## Searching crystals that contain sulfur for a target volume per atom

We look for a crystal with a volume per atom of 24.539 Å³, give or take 0.300 Å³, among 14 crystals that contain sulfur. The volume per atom is computed for one candidate after another, with r2SCAN+D3(BJ) in the unnamed code.

The following table gives the known mean atomic mass of each candidate.

```
candidate   structure  mean atomic mass (u)
ZnHgSeS           R3m                  94.3
Au2SO4           Fddd                  70.0
H2C7S6            P-1                  18.6
Hf3SnSe2S6       C2/m                  83.7
Sn2Se3S          P3m1                  84.4
WMoSe2S2        P-6m2                  83.6
Sb4Te3Se2S         Cm                 106.0
Nb2SeS3          P3m1                  60.2
SnSeS            P2/m                  76.6
HfTaNb2S8        C2/m                  66.8
V2Pd3S8         P-3m1                  52.1
AlS          P6_3/mmc                  29.5
Pt6Te6Se5S       P31m                 131.3
NaBiS2       I4_1/amd                  74.0
```

To pick the next candidate, it helps that in earlier results for crystals that contain sulfur, those with a higher mean atomic mass mostly had a larger volume per atom.

The first candidate is Sb4Te3Se2S, and its volume per atom comes out as 29.454 Å³. Being too high, this points towards a lower mean atomic mass. The candidate HfTaNb2S8, with a mean atomic mass of 66.8 u, gives 19.974 Å³. The linear estimate from the last two results is a mean atomic mass of about 85.7 u. We take Sn2Se3S, at 84.4 u the nearest one left, and get 24.385 Å³. This is the crystal we were looking for, so the search stops here.